This section concerns the biaxial strain in the (001) plane needed for the volume per atom of ZnCdP2S6 (C2) to reach 21.252 Å³, within a tolerance of 0.070 Å³. I ran PET-OMat-S+D3(BJ) calculations in UPET at successive settings. Calculations can be carried out only at the following settings: -2, -1, 0, +1 and +2 %.

The initial calculation at -1 % resulted in 20.312 Å³.

Given that stretching a crystal usually gives it more volume, and that the value so far was too low, the appropriate next setting was +1 %. At this setting I found 20.977 Å³.

A straight line through the last two runs reaches the target at about +1.8 %. The nearest available setting is +2 %, which gave 21.293 Å³.

This is close enough to 21.252 Å³ to fall within the tolerance, so no further runs were needed.